Using PBEsol in Quantum ESPRESSO 7.5, we search for the biaxial strain in the (0001) plane at which the in-plane stress of InAgO2 (R-3m) equals −1.464 GPa within 0.200 GPa. The settings you can choose from are -1, -0.5, +0.5 and +1 %, and nothing in between can be run.

The calculation at +1 % comes out at 1.881 GPa. The current value is too high. We know that more stretching needs more tensile stress. That points to +0.5 % as the next setting, and it gives 0.964 GPa. A straight line through the last two runs reaches the target at about −0.82 %. The nearest available setting is −1 %, which gives −2.014 GPa. Fitting a straight line through the last two runs gives about −0.72 % for the target. The next run is therefore at −0.5 %, the nearest available setting, and gives −0.989 GPa. Between −1 % and −0.5 % there is no other setting to try, and the target of −1.464 GPa falls between their results. Neither result is within the tolerance. We report −0.5 % as the closest, with −0.989 GPa, and note that a straight line between the two results crosses −1.464 GPa at about −0.73 %.

Here are all of these runs together, in the order we carried them out.

| strain (%) | in-plane stress (GPa) |
|---|---|
| 1 | 1.881 |
| 0.5 | 0.964 |
| −1 | −2.014 |
| −0.5 | −0.989 |